Matching a wanted transverse speed of sound across crystals that contain chlorine

Calculations with PBEsol in VASP 6.6.1, one candidate at a time, look for a transverse speed of sound of 2.54 km/s within 0.05 km/s among 14 crystals that contain chlorine. Mean atomic mass, already known, for each candidate:

```
candidate          mean atomic mass (u)
K4Br3Cl (Im-3m)                    53.9
AgCl (rock salt)                   71.7
BaSr3Cl8 (Pm-3m)                   57.0
Cs2SnCl6 (Fm-3m)                   66.4
CsCl (CsCl type)                   84.2
Ba2AuClO2 (R-3m)                   89.8
Na2HCl (R-3m)                      20.6
Cs2GeCl6 (Fm-3m)                   61.2
K2Na2PCl (Pmn2_1)                  31.8
LaScBr4Cl2 (Pm)                    71.8
CsSrBrCl2 (P4mm)                   74.3
Na4Br3Cl (Pm-3m)                   45.9
Cs2TeCl6 (Fm-3m)                   67.3
RbICl2 (R-3m)                      70.8
```

In earlier results for crystals that contain chlorine, mean atomic masses and transverse speeds of sound mostly move in opposite directions: a higher mean atomic mass usually means a lower transverse speed of sound. This guides the choice. For K4Br3Cl, the first candidate, transverse speed of sound is 1.82 km/s. Since the result falls short, the next pick has a lower mean atomic mass: Na2HCl at 20.6 u, yielding 2.74 km/s. By a straight line through the last two results, the target lies near a mean atomic mass of 27.8 u. K2Na2PCl, at 31.8 u, comes nearest and gives 2.02 km/s. After three runs, the search stops without a result. Its rule and the values found so far call for a mean atomic mass between 20.6 u and 31.8 u, and no candidate left to try lies in that range. The closest value, 2.74 km/s, belongs to Na2HCl.